For Sn5Se4S (R-3m), the biaxial strain in the (0001) plane is sought at which the mean nearest-neighbour distance equals 2.954 Å, within 0.001 Å. Calculations with PBEsol, carried out in VASP, provide the answer. Only the settings -1, -0.5, 0, +0.5 and +1 % are accessible to calculation.

A first calculation at 0 % yields 2.945 Å. The next run uses +0.5 % and gives 2.950 Å. This setting was chosen because the value so far was too low, and stretching a crystal usually moves its atoms apart.

A straight line through the last two runs reaches the target at about +0.90 %. The nearest available setting is +1 %, which gives 2.954 Å. The result is thus close enough to the target, and the search is complete after three runs.